# KYAg10 (P6/mmm): setting the transverse strain by changing the strain along [1-100] under uniaxial stress

At which strain along [1-100] under uniaxial stress does the transverse strain of KYAg10 (P6/mmm) reach 0.25 %, within 0.05 %? Calculations with PBEsol in VASP answer this. Only the values -1.6, -0.8, +0.8 and +1.6 % can be sampled in the calculations.

The first run, at +1.6 %, gives −0.52 %. The last value was too low. It is known that a crystal that is stretched in one direction usually shrinks across it. This points to +0.8 % as the next setting. The run gave −0.26 %. The last two runs, joined by a straight line, point to about −0.77 %. At −0.8 %, the nearest available setting, the result is 0.27 %. This meets the target of 0.25 % within the tolerance. The search ends.